Finding the strain along [100] under uniaxial stress at which Sn (I4_1/amd) reaches a target volume per atom

Which strain along [100] under uniaxial stress gives Sn (I4_1/amd) a volume per atom of 28.472 Å³? We accept results within 0.009 Å³. The calculations use SevenNet 0.13.0 with SevenNet-l3i5. The choice is limited to 0, +0.5, +1 and +1.5 %. A run at a setting in between is not possible.

Our first calculation is at 0 %. It yields 28.362 Å³. The last run gives a value that is too low. The next setting follows from the fact that stretching a crystal usually gives it more volume. It is +0.5 %, and it gives 28.416 Å³. We draw a straight line through the last two results. It meets the target near +1.02 %. We run at +1 %, the closest setting, and get 28.477 Å³. It is within the tolerance. So three runs were enough to reach the target.